### Which of the crystals of space group Fm-3m has the wanted effective hole mass?

Among 8 crystals of space group Fm-3m, the one with an effective hole mass of 1.1 mₑ is to be found, to within 0.1 mₑ. The candidates are calculated one at a time in GPAW with PBE. For each candidate, the minimum direct gap has been calculated before. The values are as follows.

| candidate | minimum direct gap (eV) |
|---|---|
| Cs2TeCl6 | 2.89 |
| Ba2TaBiSe6 | 0.63 |
| Cs2TlBiBr6 | 1.70 |
| Ba2TaBiS6 | 1.14 |
| Sr2TiSnO6 | 3.09 |
| Rb3PBr6 | 2.54 |
| Tl3PBr6 | 0.62 |
| Ba2TaBiO6 | 2.62 |

The choice of candidates can be guided by earlier results for crystals of space group Fm-3m. In those, the effective hole mass was mostly larger when the minimum direct gap was larger.

To begin with, the effective hole mass of Tl3PBr6 is calculated. It is 0.1 mₑ.

The result lies below the target. For this reason Cs2TlBiBr6 is taken next, as its minimum direct gap is larger (1.70 eV). A value of 0.2 mₑ is obtained.

The value is too low. The next candidate is therefore Cs2TeCl6, whose minimum direct gap of 2.89 eV is larger, and 2.7 mₑ is found for it.

A smaller minimum direct gap should bring the value down, so Rb3PBr6 is chosen, with 2.54 eV. Its result is 1.1 mₑ.

The target, 1.1 mₑ, is met within the tolerance, so the search ends with this crystal after four runs.